The aim is to find the strain along [010] under uniaxial stress at which the mean nearest-neighbour distance of TaNbMo2S8 (Pm) reaches 2.4521 Å, within 0.0006 Å, using rVV10 calculations in the unnamed plane-wave code. The available settings are -3.6, -2.4, -1.2 and 0 %, and runs at settings in between are not possible.

The search begins at 0 %, which gives 2.4552 Å. At present the value is too high. Physics tells us that stretching a crystal usually moves its atoms apart, so -1.2 % comes next. Its result is 2.4525 Å. Being within the tolerance, this result concludes the search.